The task is to find the biaxial strain in the (001) plane at which the band gap of ZrO2 (P2_1/c) reaches 3.627 eV, to within 0.009 eV. Calculations with PBEsol in Quantum ESPRESSO are used to answer it. The settings that can be calculated are -2, -1, 0, +1 and +2 %. Values in between cannot be run.

The first run, at -2 %, gives 3.720 eV.

Because the first setting was at the edge of the range and its value was too high, the remaining settings all lie in one direction. 0 % follows and returns 3.593 eV.

A straight line through the last two runs suggests -0.5 %. The nearest setting that can be used is -1 %, giving 3.630 eV.

The value falls within tolerance, which concludes the search after three runs.

All calculations referred to above are set out below in the order performed.

```
strain (%)  band gap (eV)
-2                  3.720
0                   3.593
-1                  3.630
```